To find the pressure at which Bi2Te3 (tetradymite) has a volume per atom of 34.2 Å³ (within 0.1 Å³), I ran r2SCAN+rVV10 calculations in the unnamed code. Only 0, 0.3, 0.7 and 1.5 GPa are available as settings for the runs.

A first calculation at 0.3 GPa returns 34.6 Å³.
So far the value is too high. The next setting follows from the fact that pressure lowers the volume per atom, which points to 0.7 GPa. Its result is 34.2 Å³.
That result is within the tolerance of the target, which ends the search.